# Search over biaxial strain in the (0001) plane for the wanted minimum direct gap of AlBN2 (P3m1)

The question for AlBN2 (P3m1) is at which biaxial strain in the (0001) plane its minimum direct gap reaches 5.068 eV, within 0.010 eV. We are answering it with PBEsol calculations in VASP 6.6.1. Only -0.75, 0, +0.75 and +1.5 % are open to us as settings for the runs.

At 0 %, the starting point, the result is 5.006 eV. Too low so far. To see which way the value moves, we ran a second point at +0.75 % and got 4.923 eV. A straight line through the last two runs reaches the target at about -0.56 %. The nearest setting we can use is -0.75 %, which gives 5.061 eV. With that inside the tolerance, we can stop. The search used three runs altogether.